Setting the Debye temperature of TaN (WC type) by varying the share of Ta replaced by V

Using PET-MAD-S 1.6 in UPET, we search for the share of Ta replaced by V at which the Debye temperature of TaN (WC type) equals 1024.7 K, give or take 20.0 K. Calculations are available only at 0, 33.3, 66.7 and 100 %, so the answer has to be one of these settings.

The first run, at 66.7 %, gives 785.0 K. We are below the target, but one result is not enough to fix the direction. A run at 100 % gives 1026.0 K.

The result is therefore acceptable and no further runs are needed. For the record, interpolating between the runs gives about 99.8 % as the setting for exactly 1024.7 K.